At what strain along [010] under uniaxial stress does GaIn3Se4 (Cm) reach a mean nearest-neighbour distance of 2.5943 Å, to within 0.0004 Å? Calculations with PBE+D3(BJ) in GPAW 26.7.0 can settle this. Only the following settings are available for the runs: 0, +1.2, +2.4 and +3.6 %.

At +1.2 % the result is 2.5887 Å. At this point the result is too low. The physics helps here: stretching a crystal usually moves its atoms apart. So +2.4 % is the sensible next step, and it returns 2.5916 Å. A linear estimate from the last two runs says about +3.5 %. So the next run is at +3.6 %, the nearest available, giving 2.5944 Å. That meets the target within the tolerance, and the search ends here.